Among 9 crystals of space group P-4m2 that contain chlorine, one is sought whose density equals 2.9 g/cm³ to within 0.2 g/cm³. Calculations with SevenNet-l3i5 in SevenNet are made for a single candidate at a time. The mean atomic mass is already known for every candidate and is listed below.

\begin{tabular}{lr}
\hline
candidate & mean atomic mass (u) \\
\hline
Gd2I2NCl & 103 \\
La2I2NCl & 97 \\
Bi2SeCl2O & 97 \\
Bi2I2NCl & 120 \\
Bi2TeCl2O & 105 \\
Y2I2NCl & 80 \\
Bi2SCl2O & 89 \\
Na4InBH8Cl2O8 & 18 \\
Ca6As2I2Br3Cl & 66 \\
\hline
\end{tabular}

Previous results show a tendency, within crystals of space group P-4m2 that contain chlorine, for a higher mean atomic mass to go with a higher density. This informs the order in which candidates are examined.

The search starts with Y2I2NCl, which gives 5.1 g/cm³. Since the result is above the target, Ca6As2I2Br3Cl is chosen next for its lower mean atomic mass of 66 u. Its result is 3.5 g/cm³. This is too high, so a crystal with a lower mean atomic mass comes next: Na4InBH8Cl2O8, whose mean atomic mass is 18 u. It gives 2.4 g/cm³. The search ends without a match. Judging by the results so far and the rule used to guide the search, the sought crystal should have a mean atomic mass between 18 u and 66 u, yet none of the untried candidates falls within that range. The closest result was that of Na4InBH8Cl2O8, at 2.4 g/cm³.